### Minimum direct gap of GeSnS2 (single layer) as a function of strain along the line at right angles to a shortest lattice vector under uniaxial stress

This section determines the strain along the line at right angles to a shortest lattice vector under uniaxial stress at which the minimum direct gap of GeSnS2 (single layer) reaches 1.980 eV, within 0.004 eV. The question is answered by calculations with HSE06@PBE in GPAW. The crystal structures used in these calculations had previously been relaxed with rev-vdW-DF2. For this purpose, computations are limited to the values -1.5, -0.75, 0, +0.75 and +1.5 %.

The starting point is 0 %, which gives 2.037 eV. As the value is too high and the direction of change is not yet known, a second run at +1.5 % is performed, with a result of 2.096 eV.

A straight line fitted to the last two values meets the target at approximately −1.45 %. The run at −1.5 %, the setting closest to this estimate, returns 1.981 eV. The result is therefore close enough to the target of 1.980 eV, and the search ends after three runs.